**Picking from crystals that contain antimony the crystal closest to a target bulk modulus**

Question: which of 8 crystals that contain antimony has a bulk modulus of 182.9 GPa, within 2.0 GPa? We calculate the bulk modulus with PBEsol in VASP, one candidate at a time. The table lists the mean nearest-neighbour distance of every candidate, taken from earlier calculations.

\begin{tabular}{lr}
\hline
candidate & mean nearest-neighbour distance (Å) \\
\hline
Ga2In2Sb3As (Pmm2) & 2.623 \\
B12SbP (R3m) & 1.791 \\
RbMgSb (P4/nmm) & 3.178 \\
AlGa2SbAs2 (Pmn2\_1) & 2.482 \\
Ga2InSbN2 (Imm2) & 2.149 \\
InAuSb2 (P-4m2) & 2.693 \\
Al2SbAs (P3m1) & 2.521 \\
La2SbAs (P4/mmm) & 3.144 \\
\hline
\end{tabular}

The choice is guided by earlier results for crystals that contain antimony, in which a larger mean nearest-neighbour distance mostly meant a lower bulk modulus.

The first crystal calculated is RbMgSb. Result: 22.4 GPa.

The result is below the target, so we move to a smaller mean nearest-neighbour distance. B12SbP has 1.791 Å and gives 183.8 GPa.

So this is the crystal we were looking for.